## NiPt3Si3Ge (Pm): adjusting strain along [100] under uniaxial stress to reach a set uniaxial stress

To find the strain along [100] under uniaxial stress at which the uniaxial stress of NiPt3Si3Ge (Pm) comes to 1.66 GPa within 0.40 GPa, we ran PBEsol calculations in the unnamed plane-wave code. Only the settings -2, -1, +1 and +2 % were available for the runs.

The first run, at -2 %, gave -4.19 GPa. Because more stretching needs more tensile stress and the last result was too low, the next setting followed directly: +1 %. Its run gave 1.60 GPa. It lay within the tolerance, and the search stopped there.